### Which of the crystals that contain cadmium has the wanted band gap?

Which of these 12 crystals that contain cadmium has a band gap of 1.916 eV, within 0.100 eV? To answer that, the candidates were calculated one at a time with HSE06@PBE in GPAW 26.7.0. For the crystal structures, a relaxation with another method, PBEsol, was done first. What we did know from the start is the mean atomic mass of each crystal:

```
candidate           mean atomic mass (u)
Zn2CdO3 (P31m)                      48.5
MgCd2HgTe4 (Cm)                    120.0
CaCd2Sb2 (P-3m1)                   101.7
CsCdBr3 (P6_3/mmc)                  97.0
SrCdF4 (P4/mmm)                     46.0
Al2CdS4 (spinel)                    42.1
CsYCdSe3 (Cmcm)                     95.2
BaCdC2S2N2Cl2 (Pm)                  43.7
BeCd2HgS4 (Pmm2)                    70.3
Cd4TeSeS2 (P-4m2)                   90.0
MgZnCd2O4 (Cm)                      47.3
MgCd2HgSe4 (Cm)                     95.7
```

Earlier results for crystals that contain cadmium show that those with a higher mean atomic mass mostly have a smaller band gap. That gives a sensible way to choose which candidate to try. Starting with Zn2CdO3, the calculated band gap is 1.788 eV. The value is too low. Going to a lower mean atomic mass leads to SrCdF4 at 46.0 u, which gives 6.138 eV. The value is too high. Going to a higher mean atomic mass leads to MgZnCd2O4 at 47.3 u, which gives 1.852 eV. That is close enough to 1.916 eV, so the search stops with this crystal.